# Finding the biaxial strain in the (001) plane that gives NbP (I4_1md) a set mean nearest-neighbour distance

At which biaxial strain in the (001) plane does the mean nearest-neighbour distance of NbP (I4_1md) come to 2.5575 Å, within 0.0007 Å? We find out with PBE in Quantum ESPRESSO 7.5. Our data set gives results at 0, +1, +2 and +3 % only.

The first run, at 0 %, gives 2.5426 Å. Physics points the way here: stretching a crystal usually moves its atoms apart. With the value too low, we pick +1 %. The result is 2.5456 Å. We are closer but not there. So we continue to +2 % and get 2.5509 Å. The linear estimate from the last two runs is about +3.2 %. The nearest setting we can use is +3 %. The result is 2.5573 Å. We are within the tolerance now, and the search stops after four runs.